Choosing among crystals that contain barium by Young's modulus

The task is to find, among 10 crystals that contain barium, a crystal whose Young's modulus is 184 GPa. A deviation of 7 GPa is allowed. The calculations use PBEsol in VASP, one crystal after another.

Each candidate's formation energy is known from earlier calculations and is shown in the table.

\begin{tabular}{lrr}
\hline
candidate & structure & formation energy (eV/atom) \\
\hline
BaCd2As2 & P-3m1 & -0.641 \\
BaLiBi & P-6m2 & -0.812 \\
BaSrCl4 & P4/mmm & -2.573 \\
BaSrF4 & P4/nmm & -3.935 \\
BaNb2PbO6 & Fm-3m & -2.560 \\
BaZr2PbO6 & Amm2 & -2.984 \\
BaLiAgGeSe4 & I-4 & -0.927 \\
Ba2YNbO6 & Fm-3m & -3.213 \\
Ba2YTaO6 & Fm-3m & -3.302 \\
BaSrLi2P2 & Imm2 & -0.966 \\
\hline
\end{tabular}

Among crystals that contain barium, a higher formation energy mostly goes with a lower Young's modulus. This is known from earlier results, and it guides our choice. Start with BaLiAgGeSe4. Its Young's modulus is 44 GPa. Too low. We move to a lower formation energy and choose Ba2YTaO6 (-3.302 eV/atom). This gives 217 GPa. The last two results define a straight line. On it, the target falls at a formation energy of about -2.849 eV/atom. BaZr2PbO6 comes closest, with -2.984 eV/atom, and gives 184 GPa. This matches the target of 184 GPa, so this crystal is the answer.